Using ABINIT with PW91, we look for the biaxial strain in the (0001) plane at which the mean nearest-neighbour distance of Ta2C (CdI2 type) comes to 2.215 Å, to within 0.002 Å. At settings other than -2, -1, 0, +1 and +2 %, no runs can be done.

With 0 % as the starting point, the value is 2.197 Å. The value so far is too low. Since stretching a crystal usually moves its atoms apart, the next run moves to +2 %, which gives 2.215 Å. The target of 2.215 Å is met within the tolerance, and the search is complete after two runs.